On the biaxial strain in the (001) plane required for a given density of Si3Ge3N8 (C2)

For Si3Ge3N8 (C2), the biaxial strain in the (001) plane is sought at which the density comes to 4.523 g/cm³, within 0.010 g/cm³. Each run is a calculation with SevenNet-0 in SevenNet. The set of settings at which calculations were possible is limited to -1.6, -0.8, 0, +0.8 and +1.6 %.

The search begins at 0 %, where the value obtained is 4.626 g/cm³.

At this stage the result is too high. It is known that stretching a crystal usually lowers its density, and the search therefore moves to +0.8 %. This setting gives 4.576 g/cm³.

A linear estimate from the last two runs places the target near +1.65 %. The closest setting that can be used is +1.6 %, and there the value is 4.527 g/cm³.

This lies within the tolerance around the target of 4.523 g/cm³, and the search ends after three runs.